For In4Se3S (P3m1), the biaxial strain in the (0001) plane is varied until the volume per atom is within 0.08 Å³ of 27.95 Å³. The runs use PBE+D3(BJ) in VASP. The available settings are limited to -2, -1, 0, +1 and +2 %.

A first run at 0 % yields 28.71 Å³.

The value so far is too high. Since stretching a crystal usually gives it more volume, the next setting is -1 %, which gives 28.32 Å³.

The linear estimate from the last two runs is about -1.9 %. The closest setting that can be run is -2 %, and it gives 27.94 Å³.

This is within the tolerance, and the search ends here.